## Searching crystals of space group P-3m1 for a target isotopically pure lattice thermal conductivity at 300 K

Among 8 crystals of space group P-3m1, we are looking for an isotopically pure lattice thermal conductivity at 300 K of 5 W/(m K), within 1 W/(m K), calculating one candidate after another with PET-OMat-S in UPET 0.3.1.

The table below collects the transverse speed of sound of each candidate, taken from earlier calculations.

```json
[
  {"candidate": "Sc2AlN3", "transverse speed of sound (km/s)": 5.702},
  {"candidate": "NaLi2LaSb2", "transverse speed of sound (km/s)": 2.515},
  {"candidate": "SrMg2Bi2", "transverse speed of sound (km/s)": 1.903},
  {"candidate": "BaCaLi2Bi2", "transverse speed of sound (km/s)": 2.021},
  {"candidate": "CaMg2P2", "transverse speed of sound (km/s)": 4.194},
  {"candidate": "KIrS2", "transverse speed of sound (km/s)": 2.598},
  {"candidate": "LiIrS2", "transverse speed of sound (km/s)": 2.390},
  {"candidate": "La2O3", "transverse speed of sound (km/s)": 2.355}
]
```

In earlier results for crystals of space group P-3m1, those with a higher transverse speed of sound have tended to show a higher isotopically pure lattice thermal conductivity at 300 K, and we use that to choose the next candidate.

Starting with La2O3, we get an isotopically pure lattice thermal conductivity at 300 K of 3 W/(m K). Too low. Going to a higher transverse speed of sound, we tried KIrS2 (2.598 km/s) and got 17 W/(m K). A straight line through the last two results puts the target at a transverse speed of sound of about 2.390 km/s. Of the candidates left, LiIrS2 comes closest, with 2.390 km/s, and it gives 12 W/(m K). After three runs, we have not found the crystal we were looking for. The results and the search rule point to a transverse speed of sound between 2.355 km/s and 2.390 km/s, aiming at 5 W/(m K), yet no candidate left to try has a value there. Of everything computed, La2O3 came closest with 3 W/(m K).